## A crystal with the wanted effective electron mass among crystals of space group Imm2

To find an effective electron mass of 0.11 mₑ within 0.01 mₑ among 15 crystals of space group Imm2, we calculated the candidates one at a time with r2SCAN in the unnamed code.

From earlier calculations, the candidates have the following values of minimum direct gap:

| candidate | minimum direct gap (eV) |
|---|---|
| AlGaInAs3 | 1.0 |
| In3AsP2 | 0.7 |
| Al5SbAs4 | 1.2 |
| MgSiO3 | 5.6 |
| Ag2GeTeS2 | 0.4 |
| Ga2Se2S | 1.9 |
| LuYIn2O6 | 2.8 |
| BeHg2S3 | 0.9 |
| LuYSc2O6 | 4.0 |
| Al2Se2S | 2.7 |
| Ba3In2Se3O3 | 0.8 |
| In2Se2S | 1.2 |
| Cd3SeS2 | 1.3 |
| Zn4CdTe4Se | 1.5 |
| AlGa2N3 | 3.0 |

Among crystals of space group Imm2, a larger minimum direct gap has mostly gone with a larger effective electron mass in earlier results, and the search uses that as a guide. A first calculation for MgSiO3 gives an effective electron mass of 0.39 mₑ. Since that is too high, we pick AlGa2N3, whose minimum direct gap is smaller at 3.0 eV. Its result is 0.23 mₑ. Too high. We move to a smaller minimum direct gap and try Ga2Se2S (1.9 eV), which gives 0.20 mₑ. The result is above the target, so the next candidate should have a smaller minimum direct gap. Al5SbAs4, with 1.2 eV, comes out at 0.32 mₑ. With Al5SbAs4, the result moved away from the target instead of toward it. The minimum direct gap isn't all that counts, so we go on with the search. Since that is too high, we pick Ag2GeTeS2, whose minimum direct gap is smaller at 0.4 eV. Its result is 0.10 mₑ. This is the crystal the search was after, found after five runs.